# A search among crystals of two elements for a chosen density

In this section I look among 11 crystals of two elements for one whose density is 10.7 g/cm³, to within 0.3 g/cm³. Each candidate was calculated in turn with PBE, using the unnamed plane-wave code. The candidates and their known mean atomic masses are as follows.

| candidate | mean atomic mass (u) |
|---|---|
| SrOs (P4/mmm) | 138.9 |
| HfSi (zinc blende) | 103.3 |
| WSb (CsCl type) | 152.8 |
| AgCl (I4/mmm) | 71.7 |
| AgBr2 (cubic Laves) | 89.2 |
| SiC (P4_12_12) | 20.0 |
| Si3O (P6_3/mmc) | 25.1 |
| RuSn3 (Cu3Au type) | 114.3 |
| MoS2 (rutile) | 53.4 |
| As3P2 (R-3c) | 57.3 |
| GeS3 (Cu3Au type) | 42.2 |

Earlier results for crystals of two elements show that those with a higher mean atomic mass mostly have a higher density. I use this to guide the choice of the next candidate.

The first candidate is AgCl, with a density of 5.4 g/cm³.

Too low. The next choice is therefore SrOs, with a higher mean atomic mass of 138.9 u. Its result is 10.7 g/cm³.

With this, I have found the crystal sought. The search took two runs.